We ask at which biaxial strain in the (0001) plane the band gap of MgBr2 (CdI2 type) reaches 5.549 eV, within 0.010 eV, and answer this with calculations using HSE06@PBE in GPAW. A prior relaxation with PBE+D3(BJ) supplies the crystal structures for these calculations. We restrict the runs to -1, -0.5, 0, +0.5 and +1 %, and no intermediate settings are computed.

Starting at +1 %, we find 5.411 eV. Because the opening run already sits at the end of the range and falls short of the target, the search can only continue in one direction. The next run uses 0 % and yields 5.553 eV. The value now falls within the tolerance, which ends the search after two runs.